Target band gap in crystals that contain indium

Which of 11 crystals that contain indium has a band gap of 0.80 eV, within 0.10 eV? We calculate the band gap for one candidate at a time with PBEsol in CP2K. Structure relaxation was done with r2SCAN prior to the calculations listed here. Known mean atomic mass of each candidate:

```
candidate     structure  mean atomic mass (u)
GaInO3             C2/m                 46.51
Al11InO17      P6_3/mmc                 23.57
YScInN3            Imm2                 48.45
In2Ag2Au3Sn3         Pm                139.24
LaInO3             Pnma                 60.35
InCuW2O8           C2/c                 56.17
In6Pd            P4/mmm                113.62
Al2InSb3          I-4m2                 89.01
GaIn5N6            Amm2                 60.66
In2O3              Pbcn                 55.53
LiIn2F6            P321                 38.95
```

In earlier results for crystals that contain indium, the mean atomic mass and the band gap mostly move in opposite directions. A higher mean atomic mass points to a smaller band gap. This guides the search.

Candidate 1 is Al11InO17, with a result of 3.75 eV. Too high. We pick a candidate with a higher mean atomic mass, In6Pd (113.62 u). The result is 0.00 eV. Linear estimate: a mean atomic mass of about 94.41 u. Nearest remaining candidate: Al2InSb3 (89.01 u). Result: 0.77 eV. This crystal meets the target of 0.80 eV. The search ends here.